# Finding the biaxial strain in the (0001) plane at which GaInN2 (P3m1) has the wanted volume per atom

We want to find the biaxial strain in the (0001) plane at which the volume per atom of GaInN2 (P3m1) comes to 13.123 Å³, to within 0.030 Å³, using PET-MAD-S 1.6+D3(BJ) calculations in UPET. Only the settings -3, -2, -1 and 0 % are available for runs.

Our first calculation was done at 0 %. It gives 13.318 Å³.

Our current value was too high. Physics helps here: stretching a crystal usually gives it more volume. That fixes the side of the next setting, -2 %, and the run there gave 12.943 Å³.

The last two runs define a straight line that crosses the target at about -1.0 %. At -1 %, the closest setting we can use, the result is 13.131 Å³.

That result falls inside the tolerance, and the search ends after three runs.